## Finding the pressure that gives ZnSiN2 (Pna2_1) the wanted mean nearest-neighbour distance

To find out at which pressure the mean nearest-neighbour distance of ZnSiN2 (Pna2_1) equals 1.7637 Å within 0.0020 Å, a series of LDA runs was made in VASP 6.6.1. Runs exist for 0, 5, 10, 15 and 20 GPa and for no other settings.

Starting at 0 GPa, we get 1.8033 Å. So far the result is too high. We know that pressure usually brings the atoms closer together, so the search moves to 10 GPa. That run gives 1.7815 Å.

A straight line through the last two runs reaches the target at about 18.2 GPa. The nearest available setting is 20 GPa, which gives 1.7629 Å. This lands within the tolerance around the target of 1.7637 Å, so no further runs are needed.